Finding the pressure that gives AuSbS2 (C2/m) the wanted lattice parameter c

The aim here is to find the pressure at which AuSbS2 (C2/m) has a lattice parameter c of 7.348 Å, within 0.001 Å. The calculations use PET-MAD-S 1.6 in UPET 0.3.1. The available runs cover 0, 0.5, 1 and 1.5 GPa, and nothing in between or beyond.

A first calculation at 0 GPa comes out at 7.352 Å. The value so far is too high. Since pressure usually shortens the lattice parameters, the next setting to try is 0.5 GPa, which gives 7.348 Å. That result is within the tolerance, which ends the search.